Calculations with PBEsol in VASP are used to determine the pressure at which the change in volume per atom of YNi4B (P6/mmm) equals -2.60 %, within 0.20 %. The settings at which a calculation may be performed are restricted to 2.5, 5, 7.5 and 10 GPa.

The first run, at 2.5 GPa, gives -1.37 %.

The first run is made at an extreme setting and yields a value that is too high. The remaining settings all lie on one side of it, so 5 GPa is chosen next. The result is -2.64 %. This value is accepted, as it lies within the tolerance of the target.